The question is at which biaxial strain in the (111) plane the in-plane stress of GaCo (CsCl type) reaches 3.03 GPa, within 0.60 GPa. We answer it with r2SCAN calculations in the unnamed code. Only -1.5, -0.75, +0.75 and +1.5 % are possible settings for a run here.

At -1.5 % the result is -6.39 GPa. The value so far is too low. Since more stretching needs more tensile stress, the next setting to try is +0.75 %, and it gives 2.93 GPa. This is close enough to 3.03 GPa, within the tolerance. The search ends after two runs.